# Finding the thickness of a film with (11-20) faces that gives InAlN2 (P3m1) a target surface energy

This search looks for the thickness of a film with (11-20) faces at which InAlN2 (P3m1) reaches a surface energy of 1.543 J/m², within 0.005 J/m². I ran the calculations with PET-MAD-S 1.6 in UPET. In this setup, runs are possible only at 5, 6.7, 8.3 and 10 Å.

Starting point: 5 Å, result 1.706 J/m².

I started at the end of the available range and got a value that was too high. That leaves only the settings on one side, and I continued with 8.3 Å, which gave 1.545 J/m².

The result lies within the tolerance of the target, so no further runs are needed.